# Searching crystals of the CsCl type for a target volume per atom

The task: find one of 11 crystals of the CsCl type whose volume per atom is 18.789 Å³, within 0.600 Å³. We calculate candidates one by one with CHGNet 0.3.0 in the chgnet package.

The mean atomic mass of every candidate is already known. The table lists it.

```
candidate  mean atomic mass (u)
YHg                         145
LuMg                        100
FeRh                         79
ZrRu                         96
TiRh                         75
HfRu                        140
ZnNi                         62
VFe                          53
GaNi                         64
TiRu                         74
ScPt                        120
```

The choice follows a trend from earlier results for crystals of the CsCl type: a higher mean atomic mass mostly comes with a larger volume per atom.

The first candidate is FeRh. Its volume per atom comes out as 13.596 Å³. Below the target. Next comes LuMg, with a higher mean atomic mass of 100 u. It gives 25.966 Å³. A straight line through the two latest results points to a mean atomic mass near 88 u. The remaining candidate closest to this is ZrRu (96 u). The calculation yields 17.630 Å³. The search ends here without a match. The results so far and the search rule place the wanted mean atomic mass between 96 u and 100 u. No untried candidate falls in that range. The closest result is that of ZrRu, with 17.630 Å³.